Using PBEsol in GPAW 26.7.0, we searched for the share of W replaced by Au at which the lattice parameter a of W (bcc) came to 3.226 Å, within 0.005 Å. The only settings at which runs could be carried out were 0, 25, 50, 75 and 100 %.

The search began at 0 %, with a result of 3.154 Å. The value from the first run was too low, and that run had been made at one end of the range of settings. This left only settings on one side, and of these 25 % was run next, giving 3.183 Å.

Moving in the same direction, the next run was made at 75 %, further on than before. It gave 3.226 Å. Since this lay within the tolerance, no further runs were needed, and three runs had been made in total.

All the runs described above are listed in the table below, in the order in which they were carried out.

```json
[
  {"share replaced (%)": 0, "a (Å)": 3.154},
  {"share replaced (%)": 25, "a (Å)": 3.183},
  {"share replaced (%)": 75, "a (Å)": 3.226}
]
```